An elastic constant C33 of 63 GPa, within 3 GPa, is sought among 12 crystals that contain antimony. The elastic constant C33 of each candidate is obtained separately from a PBEsol calculation in VASP 6.6.1. The following table gives, for each candidate, the volume per atom obtained in earlier calculations.

```
candidate    structure  volume per atom (Å³)
AlSb2P2N          P3m1                  20.9
Li2TaSbO6          R-3                  10.5
NaCaSb          P4/nmm                  33.9
SrSbH              R3m                  25.3
AlGa2InSb4         R3m                  30.3
GaInSbP           P4mm                  23.8
Al2GaIn2Sb5        R3m                  31.3
AlIn3Sb4         P-4m2                  33.2
Al3InSb4           R3m                  30.6
InNiSb2          P-4m2                  27.4
Ca3Ag3SbP2         P-6                  20.7
AlIn2SbP2        P-3m1                  21.1
```

Among crystals that contain antimony, a larger volume per atom has generally gone together with a lower elastic constant C33 in earlier results, which helps to decide which candidate to try.

1. The search opens with AlGa2InSb4, for which the result is 96 GPa.
2. The value is too high, which points to a larger volume per atom. The next choice, NaCaSb at 33.9 Å³, yields 40 GPa.
3. The last two results, taken on a straight line, point to a volume per atom of about 32.4 Å³, so AlIn3Sb4 is chosen, whose volume per atom of 33.2 Å³ is closest among those left. It gives 63 GPa.

The value is close enough to the target of 63 GPa, so the search ends with this crystal.